# Finding the biaxial strain in the (0001) plane that gives ScAlN2 (P3m1) the wanted minimum optical phonon frequency

For ScAlN2 (P3m1), I look for the biaxial strain in the (0001) plane that brings the minimum optical phonon frequency to 203 cm⁻¹, with a tolerance of 1 cm⁻¹. Each run is a SevenNet-l3i5 calculation in SevenNet. For this question, I am limited to 0, +0.8, +1.6 and +2.4 %.

At 0 % the calculation gives 189 cm⁻¹.

The first run sat at one end of the available settings and fell short. That leaves me settings on one side only. The next is +1.6 %, and it gives 203 cm⁻¹.

With this I have reached 203 cm⁻¹ within the tolerance, after two runs in all.